Here we search 10 crystals of space group C2/m for a band gap of 0.84 eV within 0.10 eV. We run PBE calculations in GPAW, one candidate after the other. Keep in mind that the structures were not relaxed with the same method: the relaxation was done with PBEsol.

For every candidate we already know the mean atomic mass, as the following table shows.

```json
[
  {"candidate": "In2O3", "mean atomic mass (u)": 55.5},
  {"candidate": "Na4AlAgSn2", "mean atomic mass (u)": 58.0},
  {"candidate": "NbNO", "mean atomic mass (u)": 41.0},
  {"candidate": "Y2AlSi2Pb", "mean atomic mass (u)": 78.0},
  {"candidate": "BaV2Cu3H2O10", "mean atomic mass (u)": 32.9},
  {"candidate": "SiGe3O8", "mean atomic mass (u)": 31.2},
  {"candidate": "Lu2AlGaO6", "mean atomic mass (u)": 54.3},
  {"candidate": "Al2Ga2SiO8", "mean atomic mass (u)": 26.9},
  {"candidate": "SiO2", "mean atomic mass (u)": 20.0},
  {"candidate": "CoNi2Sn2S2", "mean atomic mass (u)": 68.3}
]
```

For crystals of space group C2/m, earlier results give a useful rule: the mean atomic mass and the band gap mostly move in opposite directions, so a higher mean atomic mass points to a smaller band gap. We let this guide the search.

1. Our first calculation is for Y2AlSi2Pb, with a result of 0.00 eV.
2. That is too low, so we turn to a crystal with a lower mean atomic mass: CoNi2Sn2S2, with 68.3 u. It gives 0.00 eV.
3. We fell short, so next comes Na4AlAgSn2, whose mean atomic mass of 58.0 u is lower. Its result is 0.00 eV.
4. The result is below the target, so the next candidate should have a lower mean atomic mass. We take Lu2AlGaO6, whose mean atomic mass is 54.3 u, and get 3.57 eV.
5. Fitting a straight line through the last two points, we aim for a mean atomic mass of about 57.1 u. That leads us to In2O3 (55.5 u), which gives 0.97 eV.

After five runs, the search ends without a match. The results so far, together with the rule that guided the search, place the wanted crystal at a mean atomic mass between 55.5 u and 58.0 u, but none of the untried candidates falls in that range. The closest result was that of In2O3, at 0.97 eV.